Pressure needed for the target maximum zone-centre phonon frequency without LO shift of AlB2N3 (Fmm2)

At which pressure does the maximum zone-centre phonon frequency without LO shift of AlB2N3 (Fmm2) come to 1223.0 cm⁻¹, within 2.0 cm⁻¹? We answer this with r2SCAN+rVV10 calculations in the unnamed plane-wave code. Only the settings 0, 1, 2 and 3 GPa are available for runs.

Starting at 1 GPa gives 1228.1 cm⁻¹. The value is too high, but a single run cannot tell which way to move. At 2 GPa we get 1235.3 cm⁻¹. A straight line through the last two runs reaches the target at about 0.3 GPa. The nearest available setting, 0 GPa, gives 1220.3 cm⁻¹. Neither 0 GPa nor 1 GPa, adjacent among the available settings, comes within tolerance of the target, although 1223.0 cm⁻¹ lies between their results. The nearer one is 0 GPa (1220.3 cm⁻¹). Interpolating linearly, the target would be reached at about 0.3 GPa.

The table lists every run above in the order it was made.

<table>
<tr><th>pressure (GPa)</th><th>max. phonon at Γ, no LO shift (cm⁻¹)</th></tr>
<tr><td>1</td><td>1228.1</td></tr>
<tr><td>2</td><td>1235.3</td></tr>
<tr><td>0</td><td>1220.3</td></tr>
</table>